Al5InSb6 (P31m): which biaxial strain in the (0001) plane gave the minimum direct gap we were after

We used GPAW with GLLB-SC to work out which biaxial strain in the (0001) plane gave Al5InSb6 (P31m) a minimum direct gap of 1.90 eV, allowing 0.03 eV either way. We did not relax the structures in these runs. That had been done beforehand with LDA. Only the settings -2, -1, 0, +1 and +2 % are admissible for the calculations.

At 0 %, the starting point, the calculation gave 1.70 eV.

The value so far was too low. One point could not tell us the direction, so a second run at -2 % was needed, and it gave 1.90 eV. So we had hit the target within the tolerance and stopped.